# Screening crystals that contain tin by effective electron mass

Which of 11 crystals that contain tin has an effective electron mass of 0.083 mₑ, within 0.020 mₑ? The effective electron mass was calculated with r2SCAN in the unnamed plane-wave code, one candidate at a time. The minimum direct gap of each candidate is known from earlier calculations and listed below.

| candidate | structure | minimum direct gap (eV) |
|---|---|---|
| ZrPtSn | half-Heusler | 1.887 |
| CdSnO3 | R3c | 1.496 |
| GeSn5N8 | I-4 | 0.674 |
| Sn3N4 | P6_3/m | 0.543 |
| ZrGe2SnO6 | Fm-3m | 1.935 |
| SnC | P3m1 | 1.046 |
| Ga4SiSnO10 | Amm2 | 3.369 |
| Si7SnC8 | R3m | 2.448 |
| In4SiSnO10 | Amm2 | 2.166 |
| CaZr2SnO6 | P4/mmm | 3.089 |
| GaAgSnS4 | I-4 | 1.952 |

Among crystals that contain tin, a larger minimum direct gap has mostly gone with a larger effective electron mass in earlier results, and the search uses this.

A first calculation for In4SiSnO10 yields an effective electron mass of 0.254 mₑ.

That is too high, so a crystal with a smaller minimum direct gap comes next: CdSnO3, with a minimum direct gap of 1.496 eV. It gives 0.189 mₑ.

Since the value is too high, the next candidate should have a smaller minimum direct gap. That is SnC, at 1.046 eV, and it yields 0.092 mₑ.

This crystal is the one we were looking for, so the search stops here.